Using PBEsol in the unnamed plane-wave code, I vary the share of Ga replaced by In until the volume per atom of Ga2C3N6 (R-3c) is 12.12 Å³ to within 0.10 Å³. I can only run the calculations at 0, 25, 50, 75 and 100 %.

The first run, at 75 %, gives 13.41 Å³. The value is above the target. To find out which way to move, I ran 25 %, which gives 12.06 Å³. This is within tolerance, so the search ends after two runs.